This memo reports a search for the biaxial strain in the (110) plane at which Sr2TiNbO6 (P4/mmm) has a mean nearest-neighbour distance of 2.1488 Å, to within 0.0010 Å. All runs use PBEsol in VASP 6.6.1. Runs are available only at -1.2, 0, +1.2 and +2.4 %.

A first calculation at 0 % returns 2.1392 Å.

Current result: too low. It is known that stretching a crystal usually moves its atoms apart. That points to +2.4 %, which gives 2.1534 Å.

A straight line through the last two runs reaches the target at about +1.6 %. The nearest available setting is +1.2 %, which gives 2.1460 Å.

No available setting meets the target. Neighbours +1.2 % and +2.4 % bracket 2.1488 Å, yet both miss the tolerance. Closest: +1.2 %, at 2.1460 Å. Linear interpolation puts the target at about +1.7 %.